We calculate the minimum direct gap of 11 crystals that contain tungsten one by one with LDA in SIESTA until one reaches 1.51 eV within 0.03 eV. We relax the crystal structures with r2SCAN+rVV10 before these calculations. Below, we list the mean atomic mass of each candidate, available before the search.

| candidate | structure | mean atomic mass (u) |
|---|---|---|
| WMo3S8 | Pmm2 | 60.68 |
| WMoTe4 | Cm | 131.70 |
| W3Te4Se2 | P3m1 | 135.54 |
| WMo3S8 | Imm2 | 60.68 |
| W2TeSe3 | P3m1 | 122.03 |
| Ag2WSe4 | I-42m | 102.21 |
| WMo3Te8 | Imm2 | 124.37 |
| WMo3Se8 | Imm2 | 91.95 |
| WMoO6 | Pmn2_1 | 46.97 |
| W4Te7Se | Pm | 142.29 |
| WMoTe4 | P-6m2 | 131.70 |

The search relies on earlier results for crystals that contain tungsten, in which a higher mean atomic mass mostly comes with a smaller minimum direct gap.

1. The first candidate is WMoO6, and its minimum direct gap comes out at 2.22 eV.
2. To bring the value down, we take Ag2WSe4, a crystal with a higher mean atomic mass of 102.21 u. The result is 1.38 eV.
3. A linear estimate from the last two results suggests a mean atomic mass of roughly 93.66 u. The closest remaining candidate is WMo3Se8, with 91.95 u, whose calculation yielded 1.32 eV.
4. This time the rule of thumb fails: WMo3Se8 moves the result away from the target. We keep in mind that mean atomic mass is not all that counts and go on. To bring the value up, we take WMo3S8 (Pmm2), a crystal with a lower mean atomic mass of 60.68 u. The result is 1.52 eV.

This crystal is the one the search looks for, so it ends here.